## On the dependence of the volume per atom of TaMn6Al3As3 (P-6m2) on biaxial strain in the (0001) plane

At which biaxial strain in the (0001) plane does the volume per atom of TaMn6Al3As3 (P-6m2) reach 13.47 Å³, within 0.05 Å³? Calculations with MACE-MPA-0 in MACE are used to answer this. Calculations are available at -3.6, -2.4, -1.2 and 0 % and at no other settings.

Starting at 0 % gives a value of 14.09 Å³. The value so far is too high. Since stretching a crystal usually gives it more volume, the next setting is -1.2 %, which gives 13.77 Å³. According to a straight line through the two most recent results, the target lies at about -2.3 %. Since the nearest setting available is -2.4 %, the next run is made there and gives 13.47 Å³. The target of 13.47 Å³ is thereby met within the tolerance, after three runs in all.